The question is which of 8 crystals of space group P3m1 has a shear modulus of 15 GPa, within 1 GPa. It is answered by calculating the shear modulus of the candidates one by one, with PBE+D4 in CP2K 2026.2.

Before the search is started, the known values of formation energy for the candidates are listed, taken from earlier calculations.

| candidate | formation energy (eV/atom) |
|---|---|
| Al2SbAs | -0.220 |
| In4TeSe2S | -0.458 |
| In3SbP2 | -0.109 |
| AlBBiAs | 0.229 |
| AlGaTeSe | -0.484 |
| AlIn2Sb2P | -0.116 |
| Al4TeSe2S | -0.616 |
| Zn3HgSe2S2 | -0.630 |

In earlier results for crystals of space group P3m1, crystals with a higher formation energy mostly showed a higher shear modulus. Candidates are therefore picked with this trend in mind.

1. First, AlIn2Sb2P is calculated, and a value of 24 GPa is found.
2. The result lies above the target. For this reason In4TeSe2S is taken next, as its formation energy is lower (-0.458 eV/atom). A value of 15 GPa is obtained.

This crystal is therefore the one that was looked for, and the search is complete.